For HfMoO5 (Pm), we search for the strain along [100] under uniaxial stress that brings the minimum direct gap to 3.491 eV, accepting any result within 0.050 eV. All runs use PBE0@PBE in GPAW 26.7.0. The structures were not relaxed with the method used for these calculations. They come from an earlier relaxation with PBE. Runs are available at -3, -1.5, 0, +1.5 and +3 % and at no other settings.

The search opens with a run at 0 %, which gives 3.269 eV. This is too low. With a single run we cannot tell which direction to move, so a second run is made at +1.5 %. It gives 3.503 eV. That is within the tolerance, and the search stops here, after two runs in total.